Task: among 11 crystals that contain aluminium, find one whose band gap is 1.9 eV, within 0.1 eV. The band gap comes from optB86b-vdW calculations in VASP, done one at a time. Relaxation of the structures was done earlier, using HSE06.

The mean atomic mass of every candidate is known beforehand:

<table>
<tr><th>candidate</th><th>structure</th><th>mean atomic mass (u)</th></tr>
<tr><td>AlAgSe2</td><td>I-42d</td><td>73.20</td></tr>
<tr><td>Zn2AlCuTe4</td><td>I-42m</td><td>91.46</td></tr>
<tr><td>Zn2AlCuTe4</td><td>Aem2</td><td>91.46</td></tr>
<tr><td>Al2Ag2TeSe3</td><td>C2</td><td>79.28</td></tr>
<tr><td>AlAgO2</td><td>R-3m</td><td>41.71</td></tr>
<tr><td>AlGaAg2O4</td><td>R-3m</td><td>47.06</td></tr>
<tr><td>AlCu2BS4</td><td>I-4</td><td>36.64</td></tr>
<tr><td>Zn2AlCuTe4</td><td>I-4</td><td>91.46</td></tr>
<tr><td>AlAgTe2</td><td>I-42d</td><td>97.51</td></tr>
<tr><td>AlAgTeSe</td><td>I2_12_12_1</td><td>85.36</td></tr>
<tr><td>Zn2AlCuTe4</td><td>Ama2</td><td>91.46</td></tr>
</table>

Previous results for crystals that contain aluminium suggest a link: a higher mean atomic mass mostly comes with a smaller band gap. The choice of candidates follows this. First comes Zn2AlCuTe4 (Ama2), with a band gap of 0.6 eV. Too low. The search moves to a lower mean atomic mass and takes AlCu2BS4 (36.64 u). Its result is 1.9 eV. This crystal meets the target, which ends the search after two runs.